We want the strain along [111] under uniaxial stress that brings the density of Ti3Pt (Pm-3n) to 8.82 g/cm³, with a tolerance of 0.01 g/cm³. To find it, we run calculations with PET-OMat-S in UPET 0.3.1 at several settings. For this exercise, a calculation can be done at -1.5, 0, +1.5 and +3 %, but not in between or beyond these values.

As a starting point we take 0 %, which gives 8.78 g/cm³.

So far the result is too low. Here it helps that stretching a crystal usually lowers its density. Following that, we move to -1.5 %, which gives 8.82 g/cm³. That is within the tolerance of the target, so no further runs are needed.